## Search among crystals that contain zirconium for a set elastic constant C11

Task: find which of 12 crystals that contain zirconium has an elastic constant C11 of 170.7 GPa, within 20.0 GPa. The elastic constant C11 is calculated for one candidate at a time, with PBEsol in the unnamed plane-wave code.

From earlier calculations, the formation energy of every candidate is known. It is listed below.

| candidate | formation energy (eV/atom) |
|---|---|
| ZrTaCu2 (P-6m2) | 0.2353 |
| Zr2WSi2 (P4/mbm) | -0.8082 |
| ZrTiNb2N4 (I-4m2) | -1.5296 |
| ZrO2 (fluorite) | -3.4764 |
| ZrHf2TiN4 (I4/mmm) | -1.8753 |
| ZrNbCN (I4_1md) | -1.1954 |
| ZrTiPb2O6 (P4/mmm) | -2.4135 |
| Zr2CoAuSn2 (R3m) | -0.6643 |
| Zr3Al3PdRh2 (P-62m) | -0.8483 |
| ZrHf5 (P-6m2) | -0.0033 |
| ZrSn3Se8 (R-3m) | -0.5402 |
| ZrH2 (I4/mmm) | -0.6745 |

Guide for the choice: among crystals that contain zirconium, a higher formation energy has mostly come with a lower elastic constant C11 in earlier results.

Run 1 is ZrTiNb2N4. The elastic constant C11 comes out at 659.0 GPa. The result is above target. We move to a higher formation energy and pick ZrTaCu2 (0.2353 eV/atom). Result: 186.2 GPa. The target was 170.7 GPa. This crystal meets it, so the search stops.